Screening single layers that contain bromine for a specified work function

The work function of 9 single layers that contain bromine is calculated one candidate at a time, with LDA in CP2K 2026.2, until one reaches 4.465 eV within 0.040 eV. Earlier calculations give the mean nearest-neighbour distance for each candidate, as follows.

```
candidate   mean nearest-neighbour distance (Å)
ZrTiBr2                                    2.65
TiBrO                                      2.18
ZrTiAs2Br2                                 2.54
CoSBr                                      2.25
ZrTiSb2Br2                                 2.67
NiSBr                                      2.27
ZrTiP2Br2                                  2.47
ZrTiBi2Br2                                 2.70
LaBr2                                      3.00
```

For single layers that contain bromine, earlier results link a larger mean nearest-neighbour distance to a smaller work function in most cases. The choice follows this rule.

First candidate: CoSBr. Its work function comes out as 5.768 eV.

Too high. Next is a crystal with a larger mean nearest-neighbour distance: LaBr2, at 3.00 Å. It gives 4.487 eV.

That is close enough to the target, and this crystal is the one looked for.